### Finding the pressure that gives Ba2TaAlSe6 (P4/mmm) a wanted lattice parameter a

We want to find the pressure at which Ba2TaAlSe6 (P4/mmm) attains a lattice parameter a of 5.060 Å, to within 0.003 Å. This is done with a series of calculations using PBE in GPAW 26.7.0. For this question we are restricted to runs at 0, 1, 2 and 3 GPa.

Starting at 0 GPa, we obtain 5.102 Å. The result up to this point is too high. It is known that pressure usually shortens the lattice parameters, so the setting has to be shifted accordingly, and with 1 GPa the calculation gives 5.080 Å. A linear estimate from the last two runs places the target at roughly 1.9 GPa, so the next run is at the nearest available setting, 2 GPa. It gives 5.059 Å. With this result inside the tolerance, the search stops, having taken three runs in total.